## Setting the ionisation energy of ZnTe (wurtzite) by varying the thickness of a film with (10-10) faces

The task is to find the thickness of a film with (10-10) faces that brings the ionisation energy of ZnTe (wurtzite) to 6.09 eV, within 0.01 eV. Each run is a calculation with PBE0@PBE in GPAW. The geometries were not relaxed with the same method. They had been relaxed with PBE in advance. Only the settings 3.8, 7.5, 11.3 and 15.1 Å can be computed. Values between them are not available.

We begin at 3.8 Å. The result is 6.36 eV. The value from the first run is too high. That run used the outermost setting, so nothing lies further in that direction. We therefore turn to 11.3 Å, and obtain 6.12 eV.

This moved toward the target but stopped short. A run further along, at 15.1 Å, gives 6.09 eV. That value falls within the tolerance, and the search stops here.